Target: a formation energy of −0.9865 eV/atom, within 0.1000 eV/atom. Candidates: 12 crystals of three elements. Each is calculated in turn with PBE in the unnamed plane-wave code. The following table gives the mean nearest-neighbour distance of the candidates. These values come from earlier calculations.

```
candidate,mean nearest-neighbour distance (Å)
ZnSnO2 (C2/m),2.123
GaB5Sb6 (Cm),2.312
Sc3BN4 (Cmc2_1),1.866
LuVO4 (I4_1/amd),1.810
LaOs4P12 (Im-3),2.385
ZnHgO2 (P3m1),2.042
LuAl3O6 (R3),1.915
MgZn5S6 (Cm),2.363
Ga6Si2B (P-62m),2.594
Mg4Se3O (R3m),2.363
K3Ag3Bi2 (P-6m2),3.119
TiWO4 (I-4m2),1.967
```

For crystals of three elements, earlier results link the mean nearest-neighbour distance to the formation energy. A larger mean nearest-neighbour distance mostly means a higher formation energy. Candidates are chosen accordingly.

The first calculation is for K3Ag3Bi2. The result is −0.0092 eV/atom.

The last result is too high. A crystal with a smaller mean nearest-neighbour distance is next. This is Ga6Si2B, with a mean nearest-neighbour distance of 2.594 Å. It gives 0.3354 eV/atom.

The result for Ga6Si2B moved away from the target. This goes against the rule of thumb. The mean nearest-neighbour distance is not all that counts. Since the value is too high, ZnSnO2 follows. Its mean nearest-neighbour distance of 2.123 Å is smaller. The calculation gives −1.0289 eV/atom.

Its value meets the target of −0.9865 eV/atom within the tolerance. The search stops with this crystal.